At what strain along [110] under uniaxial stress does the mean nearest-neighbour distance of ScAlInN3 (I4mm) come to 2.0678 Å, within 0.0008 Å? This is settled by calculations with VASP 6.6.1 using PBEsol. In practice this question can only be addressed at -1, 0, +1 and +2 %, since these are the only settings at which runs are possible.

The opening run is made at 0 % and returns 2.0785 Å. This value is too high, and since a single run cannot show which direction to take, a second run is made at +2 %, giving 2.0681 Å. This value is within the tolerance of the target, so no further runs were needed, and the search was complete after two runs.